### Search over biaxial strain in the (100) plane for a target mean nearest-neighbour distance of YScSi2O7 (C2)

Calculations with PET-OMAD-S in UPET 0.3.1 are used to find the biaxial strain in the (100) plane at which the mean nearest-neighbour distance of YScSi2O7 (C2) comes to 1.7273 Å, within 0.0005 Å. The runs are limited to -0.8, 0, +0.8 and +1.6 %, and no other settings can be calculated.

A first run was made at 0 %, giving 1.7302 Å.

The result so far is too high. Given that stretching a crystal usually moves its atoms apart, the appropriate next setting is −0.8 %, and the value obtained with it is 1.7270 Å. The tolerance is met, so the search is ended here.